# Adjusting strain along [11-20] under uniaxial stress to set the uniaxial stress of ZnHgSeS (R3m)

For ZnHgSeS (R3m), the strain along [11-20] under uniaxial stress giving a uniaxial stress of 0.755 GPa, within 0.200 GPa, was sought. The runs used Stillinger-Weber in LAMMPS 22 Jul 2025. Runs were available for -2, -1, +1 and +2 %, and only for these.

At -2 %, the starting point, the result was -1.468 GPa. The value so far was too low. Because more stretching needs more tensile stress, the next run used +1 %, which gave 0.789 GPa. Since this met the target within the tolerance, the search was complete after two runs.